### Solution: the biaxial strain in the (0001) plane needed for a given density of Hg2SeS (P3m1)

Problem: find the biaxial strain in the (0001) plane for which the density of Hg2SeS (P3m1) is 7.55 g/cm³, within 0.01 g/cm³. Method: calculations with PET-OMat-S, carried out in UPET. We are restricted to runs at -2.25, -1.5, -0.75 and 0 %.

At 0 %, the first calculation gives 7.35 g/cm³. It is known that stretching a crystal usually lowers its density. Since the value so far is too low, this points the search toward -1.5 %, and that setting gives 7.49 g/cm³. A straight line through the last two runs reaches the target at about -2.14 %. The nearest available setting is -2.25 %, which gives 7.55 g/cm³. Since this value lies within the tolerance, no further run is needed.